## Screening crystals of space group R3m for a target minimum optical phonon frequency

Which of 11 crystals of space group R3m has a minimum optical phonon frequency of 58 cm⁻¹, within 5 cm⁻¹? We calculate the minimum optical phonon frequency one candidate at a time with PBE in CP2K 2026.2.

The table lists the bulk modulus for every candidate, taken from previous calculations.

| candidate | bulk modulus (GPa) |
|---|---|
| CdPbTeS | 42.1 |
| Bi5Sb3 | 30.2 |
| La2PdPtBi2 | 73.2 |
| AlInO3 | 179.7 |
| BaTiO3 | 90.9 |
| LiYTe2 | 18.0 |
| YGaN2 | 117.8 |
| BaTiS3 | 54.7 |
| SiGe7Sn2 | 53.6 |
| GaTlAsP | 52.0 |
| LiGaS2 | 54.7 |

Earlier results for crystals of space group R3m show that a higher bulk modulus mostly goes with a higher minimum optical phonon frequency, which guides the choice of candidates.

1. For YGaN2, the first candidate, the minimum optical phonon frequency comes out as 105 cm⁻¹.
2. To lower the result, the search moves to a lower bulk modulus with La2PdPtBi2 (73.2 GPa), which gives 56 cm⁻¹.

After two runs, this crystal is identified as the one sought.